**Screening crystals that contain boron for a target Young's modulus**

Among 9 crystals that contain boron, which one has a Young's modulus equal to 291.5 GPa, to within 10.0 GPa? We answer this by calculating the Young's modulus of candidates in turn, using r2SCAN in the unnamed plane-wave code.

For each candidate the formation energy has been calculated before, and the values are listed in the table.

\begin{tabular}{lr}
\hline
candidate & formation energy (eV/atom) \\
\hline
GaBP2 (Pmc2\_1) & -0.3178 \\
HfB2 (P6/mmm) & -1.0704 \\
HfVB2 (P4/mmm) & -0.3401 \\
HfTiB2 (P4/mmm) & -0.3800 \\
Ta2VB6 (R-3m) & -0.6970 \\
TaV2B6 (R-3m) & -0.7219 \\
YB2C2 (P4/mbm) & -0.5886 \\
Ni2BC (C2/m) & 0.1621 \\
VWB4 (Pmma) & -0.4046 \\
\hline
\end{tabular}

For crystals that contain boron, earlier results indicate that the Young's modulus is mostly lower where the formation energy is higher. We let this steer the search.

The first candidate is TaV2B6, whose Young's modulus comes out at 560.0 GPa.

The result is above the target. The next candidate should have a higher formation energy, and GaBP2, at −0.3178 eV/atom, gives 220.1 GPa.

Drawing a straight line through the two most recent results, we expect the target near a formation energy of −0.4027 eV/atom. The closest remaining candidate is VWB4, at −0.4046 eV/atom, which yields 475.9 GPa.

A linear estimate from the last two results points to a formation energy of roughly −0.3420 eV/atom. Among those not yet tried, HfVB2 lies nearest with −0.3401 eV/atom, and we obtain 296.1 GPa.

The search is complete: HfVB2 gives 296.1 GPa, found after four runs.